# Finding the pressure that gives MgF2 (rutile) a chosen lattice parameter c

This section follows a search for the pressure at which the lattice parameter c of MgF2 (rutile) equals 3.1040 Å within 0.0020 Å, using PBE in SIESTA 5.4.2. Runs exist for 0, 2, 4 and 6 GPa and for no other settings, so the question has to be answered on this grid.

At 0 GPa, the starting point, the result is 3.1338 Å.

As pressure usually shortens the lattice parameters, and the present value is too high, the search moves towards 4 GPa. With this setting we obtain 3.1030 Å. This result is close enough to the target of 3.1040 Å, and the search stops after two runs.